### The surface energy of films with (111) faces and a search for a chosen value

I tried to identify which of 13 films with (111) faces has a surface energy matching 2.540 J/m² within 0.100 J/m². For this I ran LDA calculations in VASP 6.6.1, one candidate at a time. The table below lists the mean nearest-neighbour distance of each candidate, taken from earlier calculations.

\begin{tabular}{lrrr}
\hline
candidate & crystal structure & film & mean nearest-neighbour distance (Å) \\
\hline
LuMg3(111) & Cu3Au type & 10.4 Å & 3.0999 \\
Ru(111) & fcc & 13.0 Å & 2.6029 \\
Au(111) & fcc & 9.3 Å & 2.8602 \\
Ni(111) & fcc & 13.8 Å & 2.4106 \\
CoSi2(111) & fluorite & 6.1 Å & 2.2647 \\
AuSn2(111) & fluorite & 15.3 Å & 2.8441 \\
NiSi2(111) & fluorite & 9.3 Å & 2.2926 \\
Sn(111) & fcc & 8.2 Å & 3.1549 \\
Fe(111) & bcc & 12.7 Å & 2.3074 \\
Na2Te(111) & antifluorite & 4.1 Å & 3.0480 \\
InPd3(111) & Cu3Au type & 4.5 Å & 2.7204 \\
PtSn2(111) & fluorite & 3.8 Å & 2.7446 \\
Mg3Cd(111) & Cu3Au type & 10.0 Å & 3.0524 \\
\hline
\end{tabular}

Since earlier results for films with (111) faces show that a larger mean nearest-neighbour distance mostly means a lower surface energy, I used the mean nearest-neighbour distance to decide where to look next. I began the search with InPd3(111) and obtained 1.561 J/m². Since the result was below the target, I moved to a smaller mean nearest-neighbour distance and tried Ni(111) (2.4106 Å), which gave 2.489 J/m². So this is the crystal I was searching for, and I stopped at this point.